Target: a density of 5.9 g/cm³ ± 0.2 g/cm³. Candidates: 14 crystals that contain hafnium. Method: PBEsol, VASP, one candidate per run.

The candidates with their known mean atomic mass are as follows.

| candidate | structure | mean atomic mass (u) |
|---|---|---|
| Zr2HfNbO8 | R-3m | 48 |
| Hf3NbO8 | C222 | 63 |
| ZrHf3Pb4O12 | I4mm | 82 |
| Zr2HfC3 | Immm | 66 |
| ZrHf2Si2GeN8 | C2 | 49 |
| HfAl2O5 | Cmcm | 39 |
| HfC | P6_3/mmc | 95 |
| HfNb4C3 | P6_3/mmc | 73 |
| Zr2Hf3Ti2Si5 | C2 | 80 |
| HfFeCoNi | P4mm | 88 |
| HfNi4W | C2/m | 100 |
| Hf2TiVN4 | P4mm | 64 |
| HfTiWMoO8 | Pm | 53 |
| MgHfN2 | R-3m | 58 |

Among crystals that contain hafnium, earlier calculations indicate that a higher mean atomic mass usually goes with a higher density, and the search is guided accordingly. Zr2HfNbO8 is calculated first, giving a density of 7.6 g/cm³. The result exceeds the target. The next candidate therefore has a lower mean atomic mass: HfAl2O5 (39 u), which gives 5.9 g/cm³. The crystal sought has thus been found, and the search is complete.